Target: a transverse speed of sound of 5.187 km/s, within 0.100 km/s, among 10 crystals of two elements. Each candidate is calculated in turn with r2SCAN in the unnamed plane-wave code. Earlier calculations provide the mean nearest-neighbour distances below for the candidates.

```
candidate	mean nearest-neighbour distance (Å)
Al2Ru (Fddd)	2.570
Rh2O3 (R-3c)	2.035
V7Co (I4/mmm)	2.531
AlN (wurtzite)	1.888
Li3Cu (Cu3Au type)	2.776
VO2 (rutile)	1.910
Cd3Pd (Cu3Au type)	2.971
TiO2 (P4_2/mnm)	1.948
Y2O3 (P-3m1)	2.270
NbSi2 (P6_422)	2.576
```

Earlier results for crystals of two elements show that those with a larger mean nearest-neighbour distance mostly have a lower transverse speed of sound, which guides the choice. The first candidate is Cd3Pd, with a transverse speed of sound of 1.637 km/s. The result is too low. Next is Rh2O3, whose mean nearest-neighbour distance is smaller (2.035 Å), giving 3.758 km/s. Too low, so we move to a smaller mean nearest-neighbour distance: VO2, with 1.910 Å, gives 5.099 km/s. This lies within tolerance, so this crystal is the one sought.